CdGeP2 (I-42d): setting the minimum direct gap by biaxial strain in the (110) plane

We look for the biaxial strain in the (110) plane that brings the minimum direct gap of CdGeP2 (I-42d) to 0.631 eV (tolerance 0.008 eV), calculating with LDA in VASP 6.6.1. All calculations start from structures relaxed with HSE06. Only the settings 0, +0.8, +1.6 and +2.4 % are available for runs.

At 0 %, the calculation gives 0.688 eV. +0.8 % is tried next and gives 0.629 eV. It was the only direction left, because the first run used an extreme setting and its value was too high. With this result inside the tolerance, the search is complete. The runs suggest, by interpolation, that exactly 0.631 eV lies at about +0.773 %.